At which shear strain between [0001] and [1-100] does the mean nearest-neighbour distance of Ag3Pd3Sn2 (R3m) equal 2.776 Å, within 0.001 Å? Calculations with r2SCAN in VASP settle it. The search is limited to 0, +2.25, +4.5 and +6.75 %. Runs cannot be made at any other setting.

The opening run uses 0 %. It yields 2.781 Å.

No setting lies past the one used first. That first value was too high. The search can therefore move in one direction only. It moves to +2.25 %, which gives 2.775 Å. This lies within the tolerance. The search took two runs.